The aim is to find the strain along [100] under uniaxial stress at which TiGeO4 (Pmmm) has an effective hole mass of 1.76 mₑ, to within 0.01 mₑ. Calculations use PW91 in Quantum ESPRESSO. All structures had first been relaxed using PBE. Calculations can be done at -2, -1, 0, +1 and +2 % only.

We start at 0 %. The result is 1.79 mₑ.

The result exceeds the target. With one point the direction is unknown, so we try -1 %, which gives 1.87 mₑ.

We reverse direction and run at +1 %. The result is 1.74 mₑ.

Between 0 % and +1 % there is no further setting to try. Their results enclose 1.76 mₑ, yet neither is within the tolerance. The closer one is +1 %, at 1.74 mₑ. A linear estimate places the target near +0.6 %.